We sought, among 10 crystals that contain nitrogen, a crystal with a maximum zone-centre phonon frequency without LO shift of 555 cm⁻¹ to within 10 cm⁻¹. Candidates were calculated one after another with MACE-MPA-0 using MACE. Earlier calculations provide the mean nearest-neighbour distance for all candidates, as summarised below.

```
candidate,structure,mean nearest-neighbour distance (Å)
Al4InN5,R-3m,2.082
HfTi2CN2,I4mm,2.100
NbSiN2,P3m1,1.852
HfCrCN,P3m1,2.136
RbTiCuN2,P-4m2,2.215
TaVN2,P-6,2.020
Nb2CrN3,I4/mmm,2.110
TaNb5N6,P-6,2.083
ZrHf2Sn3N8,P1,2.054
Mg2Sc6N,Fm-3m,2.457
```

For crystals that contain nitrogen, earlier results indicate that the maximum zone-centre phonon frequency without LO shift is mostly lower where the mean nearest-neighbour distance is larger. The search made use of this relation.

1. The first candidate, HfTi2CN2, gives a maximum zone-centre phonon frequency without LO shift of 633 cm⁻¹.
2. To lower the result, we selected a crystal with a larger mean nearest-neighbour distance: RbTiCuN2, at 2.215 Å. Its calculation yields 472 cm⁻¹.
3. Linear estimation from the two most recent results points to a mean nearest-neighbour distance of about 2.156 Å. Among the remaining crystals, HfCrCN, with 2.136 Å, is closest and gave 549 cm⁻¹.

The result lies within the tolerance, and this crystal is therefore the one sought.